This entry records a search for the biaxial strain in the (001) plane that brings the band gap of ZrHfSiGeO8 (I-4) to 4.11 eV, with a tolerance of 0.02 eV. Each run uses PBE in the unnamed code. Runs can be carried out at -1.6, -0.8, 0, +0.8 and +1.6 %, and nowhere in between.

The initial calculation, at 0 %, returns 4.05 eV. This is too low, and a single run does not show which way to move, so a second run is made at +1.6 %. It gives 3.89 eV.

A straight line through the last two runs reaches the target at about −0.60 %. The nearest available setting is −0.8 %, which gives 4.12 eV. As this is within the tolerance around the target, the search ends.